GPAW calculations with PBEsol guide the search. The target is a band gap of 4.86 eV for SrCl2 (fluorite), within 0.02 eV. We vary the biaxial strain in the (001) plane. Our data set gives results at 0, +1, +2 and +3 % only.

We start at 0 %. The result is 5.27 eV.

The first run used a setting at one end of the range and gave a value that is too high. Only settings on one side remain. The next run therefore uses +2 %, which gives 5.00 eV.

We draw a straight line through the last two results. It hits the target near +3.0 %. We run at +3 %, the closest setting, and get 4.86 eV.

That is close enough to 4.86 eV, and we stop here after three runs.

For reference, the table collects all runs in order.

| strain (%) | band gap (eV) |
|---|---|
| 0 | 5.27 |
| 2 | 5.00 |
| 3 | 4.86 |